The task is to find, among 10 crystals of space group I4/mmm, a crystal whose transverse speed of sound is 1.734 km/s to within 0.090 km/s. Each candidate is calculated separately using UPET with PET-OMat-S. I start from earlier calculations, which give the mean nearest-neighbour distance for every candidate:

\begin{tabular}{lr}
\hline
candidate & mean nearest-neighbour distance (Å) \\
\hline
W2MoSi6 & 2.61 \\
FeCo8Se6S2 & 2.24 \\
WMo8 & 2.74 \\
Cr2Al & 2.49 \\
Sc2GaN3 & 2.17 \\
Zr2HfN3 & 2.25 \\
K2Na4MnCl8 & 2.78 \\
LiHf2 & 3.02 \\
Hf4NbN5 & 2.23 \\
K3Fe2Cl7 & 2.66 \\
\hline
\end{tabular}

Earlier results for crystals of space group I4/mmm show that those with a larger mean nearest-neighbour distance mostly have a lower transverse speed of sound, and I used this to guide my choice.

The first candidate is Zr2HfN3, with a transverse speed of sound of 3.742 km/s.

The value is above the target. I therefore chose K2Na4MnCl8, with its larger mean nearest-neighbour distance of 2.78 Å, and got 2.393 km/s.

Above target, so the next candidate is LiHf2, with a larger mean nearest-neighbour distance of 3.02 Å. It gives 1.718 km/s.

I therefore ended the search here, since this is the crystal I set out to find.